# Locating the biaxial strain in the (0001) plane at which Ga3Ni2 (P-3m1) attains a prescribed c-axis phonon-limited resistivity at 300 K

This section follows a search for the biaxial strain in the (0001) plane that gives Ga3Ni2 (P-3m1) a c-axis phonon-limited resistivity at 300 K of 8.66 μΩ cm, within 0.10 μΩ cm, the c-axis phonon-limited resistivity at 300 K being calculated with PBEsol in the unnamed code. Runs are possible at no settings other than -1, 0, +1 and +2 %, so the question can be answered only to within the spacing of this set.

At 0 %, the starting point, the result is 9.23 μΩ cm. Being too high, this calls for a change of setting, but its direction cannot be told from one run. A second run at -1 % gives 8.61 μΩ cm. This lies within the tolerance, and the search ends here.